For CuBi (NiAs type), a mean nearest-neighbour distance of 2.6868 Å is targeted, with a tolerance of 0.0020 Å. The thickness of a film with (10-10) faces is varied, and each setting is calculated with CHGNet 0.3.0 in the chgnet package. The calculations are available only at the following settings: 3.8, 7.5, 11.3 and 15 Å.

The search begins at 11.3 Å, which gives 2.6822 Å. The first value falls below the target. A second run at 15 Å is needed to find the direction, and it gives 2.6874 Å. The target was 2.6868 Å, and this result lies within the tolerance. The search therefore ends.